# Setting the band gap of ZnS (P6_3mc) by means of biaxial strain in the (10-10) plane

The band gap of ZnS (P6_3mc) depends on the biaxial strain in the (10-10) plane. The aim is a value of 2.302 eV, within 0.009 eV. The runs use PBE+D4 in VASP. The crystal structures had been relaxed with PBEsol before these calculations. Calculations are available only at -0.8, 0, +0.8 and +1.6 %.

The starting point is 0 %. There the value is 2.274 eV.

This is below the target. A second point is needed to see the trend. At -0.8 % the value is 2.297 eV. This is within the tolerance. The search ends here.